Calculations in VASP with optB88-vdW give the effective electron mass of one candidate at a time. The search covers 8 crystals that contain cadmium. The target is 0.60 mₑ, within 0.01 mₑ. All structures come from an earlier relaxation with PBEsol. The minimum direct gap of every candidate is known from earlier calculations. Here they are.

```
candidate   structure  minimum direct gap (eV)
Cd5PbSe3S3         Cm                    1.165
ZnCdSe2          P3m1                    0.654
Mg2Cd2SO3      P4/mmm                    1.637
CdPbSe2          P3m1                    1.505
MgCdSe2          P3m1                    1.329
HfCdB2O6          R-3                    4.642
Cd6Te5Se         P3m1                    0.355
CdSnO3            R-3                    1.306
```

A rule from earlier results applies to crystals that contain cadmium. Those with a larger minimum direct gap mostly have a larger effective electron mass. So the minimum direct gap guides the choice. For MgCdSe2, the first candidate, the calculation gives 0.13 mₑ. The value is below the target. Next is HfCdB2O6, with a larger minimum direct gap of 4.642 eV. It gives 0.60 mₑ. It meets the tolerance. This crystal is the answer, found after two runs.